# Determination of the biaxial strain in the (001) plane that yields a prescribed minimum direct gap in Si3Ge2 (C2/m)

Calculations with r2SCAN in VASP 6.6.1 are used to find the biaxial strain in the (001) plane for which Si3Ge2 (C2/m) attains a minimum direct gap of 1.00 eV, to within 0.01 eV. The settings considered here are restricted to -2, -1, 0, +1 and +2 %.

The first run, at 0 %, yields 1.06 eV.

The result exceeds the target. A second run, at +1 %, is needed to establish the direction, and it gives 1.03 eV.

From a straight line through the two most recent results, the target is expected at about +2.0 %. The run is made at +2 %, the nearest available setting, and gives 1.00 eV.

The target is thus reached within the tolerance, and the search was completed after three runs.